**Searching among crystals that contain lithium for a given mean nearest-neighbour distance**

One at a time, 13 crystals that contain lithium are calculated with PBE in VASP until one has a mean nearest-neighbour distance of 2.77 Å, within 0.06 Å.

The candidates and their known mean atomic mass are as follows:

```
candidate,structure,mean atomic mass (u)
Li5In3O4,Pm,37
Li4H3ClO3,P2_1/m,10
Li2CuF3,I4/mmm,22
Li8PbO6,R-3,24
NaLiNbO2,Cm,31
LiAg2Sn,Heusler,85
LiO,P6_3/mmc,11
Ba6LiSc,P-6m2,109
Li2SO4,P2_1/c,16
LiFeSi2,Cmcm,30
Na3Li3Bi2,P3m1,63
LiFeAs2O7,C2,30
LiCuPt2O6,R32,56
```

Earlier results for crystals that contain lithium show that those with a higher mean atomic mass mostly have a larger mean nearest-neighbour distance. This guides the choice.

1. The first candidate is LiFeAs2O7, with a mean nearest-neighbour distance of 1.77 Å.
2. That is too low, so a crystal with a higher mean atomic mass comes next: Na3Li3Bi2, with 63 u. It gives 3.01 Å.
3. A straight line through the last two results puts the target at a mean atomic mass of about 57 u. Of the crystals left, LiCuPt2O6 comes nearest (56 u), and it gives 1.90 Å.

For a target of 2.77 Å, the search rule and the results so far narrow the mean atomic mass to between 56 u and 63 u. No untried candidate lies in this interval, so the search stops here. The closest result remains 3.01 Å, for Na3Li3Bi2.